### Finding the strain along [1-100] under uniaxial stress that gives Te (P3_121) a target mean nearest-neighbour distance

Calculations with PBE+D3(BJ) in VASP are used to find the strain along [1-100] under uniaxial stress at which Te (P3_121) has a mean nearest-neighbour distance of 2.911 Å, within 0.001 Å. Calculations can be performed at 0, +1, +2 and +3 % only.

At 0 %, the first run yields 2.917 Å. With the first run at an end of the range and its value too high, only one direction is left to explore. The workflow continues with +2 %: 2.911 Å. This value is close enough to the target, and the search stops here.